The density of MgZn2O3 (P3m1) is to be brought to 4.79 g/cm³, within 0.01 g/cm³, by choice of the biaxial strain in the (0001) plane. Runs at several settings are calculated with PBEsol in GPAW. Only the settings -3, -2, -1 and 0 % can be used for the runs.

The first run is made at 0 %, and 4.75 g/cm³ is obtained.

Because stretching a crystal usually lowers its density, a value that is too low indicates on which side the next setting should lie. The setting −2 % was taken and yielded 4.84 g/cm³.

From a straight line through the last two results, the target is expected near −0.9 %. The run is made at −1 % and gives 4.79 g/cm³.

The target of 4.79 g/cm³ is reached within the tolerance. No further settings were tried.